The aim is a density of 5.581 g/cm³ (tolerance 0.010 g/cm³) for Ti2AlMoC2 (P6_3mc), to be reached by adjusting the biaxial strain in the (11-20) plane. All runs are carried out with VASP 6.6.1 at the r2SCAN level. Runs are limited to the following settings: -3, -2, -1 and 0 %.

Starting at 0 %, the calculation yields 5.424 g/cm³. So far the value is too low. It is known that stretching a crystal usually lowers its density, and the search is therefore moved to -1 %, where 5.505 g/cm³ results. From a straight line through the two latest points, the target is expected at about -1.9 %. A run at -2 %, the nearest possible setting, gives 5.585 g/cm³. The target of 5.581 g/cm³ is thus reached within the tolerance, and the search ends here.

A complete record of the runs, arranged in the order of execution, is given in the table below.

```json
[
  {"strain (%)": 0, "density (g/cm³)": 5.424},
  {"strain (%)": -1, "density (g/cm³)": 5.505},
  {"strain (%)": -2, "density (g/cm³)": 5.585}
]
```